Calculations with PBEsol in Quantum ESPRESSO 7.5 are used to find which of 9 films with (100) faces that contain germanium reaches a net spin moment per atom of 0.24 μB, within 0.04 μB. We go through the candidates one by one. Before we begin, it helps to see what is known. Earlier calculations give the following mean nearest-neighbour distances for the candidates.

```
candidate       crystal structure                   film  mean nearest-neighbour distance (Å)
Mn2RuGe(100)                 Ama2                  4.1 Å                                2.473
LaCoAgGe2(100)              I-4m2                  4.2 Å                                2.431
VGeO4(100)                   Cmmm                  6.3 Å                                1.809
VNi4Si2Ge(100)                  –  9 Å, V at the surface                                2.318
TiVSiGe(100)                    –  7 Å, V at the surface                                2.462
CoRuSiGe(100)                P2_1                 13.9 Å                                2.356
MnAlGe(100)                P4/nmm                  9.6 Å                                2.473
MgMnGe(100)                P4/nmm                  3.8 Å                                2.502
SrFePdGe2(100)              I-4m2                  6.4 Å                                2.548
```

Earlier results for films with (100) faces that contain germanium show that those with a larger mean nearest-neighbour distance mostly have a larger net spin moment per atom. We use this to guide the choice.

The first candidate is SrFePdGe2(100), which gives 0.36 μB. The value is above the target. We therefore choose MgMnGe(100), which has a smaller mean nearest-neighbour distance of 2.502 Å, and obtain 1.00 μB. For MgMnGe(100) the value went the wrong way, although the rule of thumb said otherwise. The mean nearest-neighbour distance alone does not decide the outcome, and we continue. We are above the target, so the next crystal should have a smaller mean nearest-neighbour distance. VNi4Si2Ge(100) fits, with 2.318 Å, and gives 0.25 μB. The result lies within the tolerance, so we have found the crystal we wanted after three runs.